Among 11 crystals of four elements, which one has a longitudinal speed of sound close to 2.6 km/s? We accept anything within 0.2 km/s. Each run is a PET-OMat-S calculation in UPET 0.3.1.

We do know the mean atomic mass of every candidate. The table lists it:

| candidate | structure | mean atomic mass (u) |
|---|---|---|
| CoNiPdPt | P4mm | 105 |
| Zn2CdHgS4 | P1 | 72 |
| InAuTeSe | R3m | 130 |
| Hf2WGeO8 | P2 | 62 |
| Cs3SbAsBr9 | P3m1 | 94 |
| CdMoSnO6 | P312 | 47 |
| CoCu5AgPt | Pmm2 | 85 |
| CoNiAu2Sn4 | P2/m | 123 |
| Cr2Mo2CN3 | P3m1 | 44 |
| Li2TaAsO6 | R-3 | 37 |
| ZnInSiN3 | Cc | 42 |

Among crystals of four elements, earlier results link the two properties. A higher mean atomic mass mostly comes with a lower longitudinal speed of sound. That guides the next choice.

We start with CoCu5AgPt. The result is 4.4 km/s. The result is too high, so the next mean atomic mass should be higher. CoNiAu2Sn4 has 123 u. It gives 3.7 km/s. Too high. We move to InAuTeSe, whose mean atomic mass is higher at 130 u. That gives 2.7 km/s. This meets 2.6 km/s within the tolerance. So the search has found its crystal.